### Locating a crystal of specified electron affinity among films that contain nitrogen

Which of 9 films that contain nitrogen has an electron affinity of 2.032 eV, within 0.050 eV? The electron affinity is calculated for one candidate at a time with PBE0 in the unnamed plane-wave code. Before these calculations, the structures were relaxed with PBEsol. Values of the band gap from earlier calculations are given for each candidate in the table below.

| candidate | crystal structure | film | band gap (eV) |
|---|---|---|---|
| Sc2AlInN4(11-20) | R-3m | 4.7 Å | 1.9 |
| Sc3InN4(11-20) | R-3m | 8.0 Å | 2.1 |
| ScInN2(110) | P4/mmm | 4.5 Å | 1.4 |
| ScAlN2(110) | P4/mmm | 17.2 Å | 2.9 |
| YScInN3(11-20) | P3m1 | 10.0 Å | 2.6 |
| GaIn3N4(11-20) | R3m | 8.6 Å | 2.0 |
| Ca2VN3(001) | C2/c | 11.5 Å | 3.4 |
| Si2N2O(110) | Cmc2_1 | 18.8 Å | 6.0 |
| NaScZn4N4(100) | P2/m | 11.5 Å | 2.5 |

Among films that contain nitrogen, a larger band gap has mostly gone with a smaller electron affinity in earlier results, and the choice is guided by this.

The search begins with ScInN2(110), which gives 3.001 eV.

With the result above the target, Ca2VN3(001) follows, having a band gap of 3.4 eV, which is larger. Its result is 2.006 eV.

This crystal meets the target within the tolerance and is the one sought, found after two runs.